At which biaxial strain in the (10-10) plane does the band gap of SiGe (P-6m2) come to 0.316 eV, within 0.050 eV? Calculations with r2SCAN in VASP answer the question. Runs exist only at the following settings: -3.6, -2.4, -1.2 and 0 %.

The first run, at 0 %, gives 0.553 eV. A value that is too high at the outermost setting leaves only one direction open. The search therefore tries −1.2 % next and obtains 0.414 eV. A straight line through the two latest runs hits the target at roughly −2.0 %. At −2.4 %, the nearest available setting, the result is 0.178 eV. No setting meets the target. The results at −2.4 % and −1.2 %, two neighbouring settings, bracket 0.316 eV, but neither lies within the tolerance. The closest is −1.2 %, with 0.414 eV, and a straight line between the two results reaches the target at about −1.7 %.